Which thickness of a film with (001) faces puts the mean nearest-neighbour distance of CoIr2 (C2/c) at 2.575 Å, allowing 0.002 Å either way? Runs with PBEsol in VASP 6.6.1 provide the answer. Runs were possible at a fixed set of values, namely 4.3, 6.5, 8.6 and 10.8 Å.

We start at 6.5 Å. The result is 2.569 Å.

This falls short of the target. With only one run, the right direction is unknown. A second run at 10.8 Å gives 2.576 Å.

The value falls within the tolerance. With two runs, the search is complete.